This section records a search for the biaxial strain in the (10-10) plane that brings the strain normal to the plane of GaSb (wurtzite) to −1.074 %, with a tolerance of 0.100 %. All runs use PBEsol in GPAW. Calculations are available only at the following settings: -2, -1, +1 and +2 %.

The first setting tried is −1 %, and the value there is 0.632 %. It is known that a crystal that is stretched in a plane usually gets thinner across it. With the current value too high, the next run therefore uses +1 % and returns −0.556 %. A straight line through the last two runs reaches the target at about +1.9 %. The nearest available setting is +2 %, which gives −1.097 %. The result agrees with the target of −1.074 % within the tolerance, so the search stops here.